The question is which share of Y replaced by Sc brings the density of YAg (CsCl type) to 6.72 g/cm³, within 0.03 g/cm³. Calculations with PET-OMAD-S in UPET 0.3.1 answer it. The set of possible settings is limited to 0, 25, 50, 75 and 100 %.

The first run, at 25 %, gives 6.99 g/cm³. That is too high. The direction is not yet clear, so a second run follows at 0 %. It gives 7.12 g/cm³.

A straight line through the last two runs reaches the target near 77 %. The nearest available setting is 75 %. It gives 6.71 g/cm³. This is within the tolerance. The search ends.